Among 9 crystals that contain selenium, we look for a Fermi velocity of 2.990 ×10⁵ m/s. Anything within 0.100 ×10⁵ m/s will do. The Fermi velocity comes from PBEsol calculations in CP2K, done for one candidate after another.

Before we start, here is the mean nearest-neighbour distance of each candidate, taken from earlier calculations.

```
candidate  structure  mean nearest-neighbour distance (Å)
LuCoTeSe        P3m1                                2.598
SnSe        P4_2/mmc                                2.838
InCoTeSe        P3m1                                2.616
ZnSnSe2         R-3m                                2.766
WSe3       ReO3 type                                2.449
FeSe       NiAs type                                2.495
ScSe       rock salt                                2.706
Mn2SeS          P3m1                                2.438
TlAuSe2        I-4m2                                2.703
```

For crystals that contain selenium, past results show a trend. When the mean nearest-neighbour distance is larger, the Fermi velocity is mostly higher as well. We let this guide the search. First up: TlAuSe2. We get a Fermi velocity of 4.292 ×10⁵ m/s. Above the target, so the next candidate should have a smaller mean nearest-neighbour distance. LuCoTeSe, at 2.598 Å, gives 3.115 ×10⁵ m/s. Too high, so the next pick has a smaller mean nearest-neighbour distance. That is FeSe, at 2.495 Å, and it comes out at 2.981 ×10⁵ m/s. So this is the crystal that matches the target of 2.990 ×10⁵ m/s. The search ends.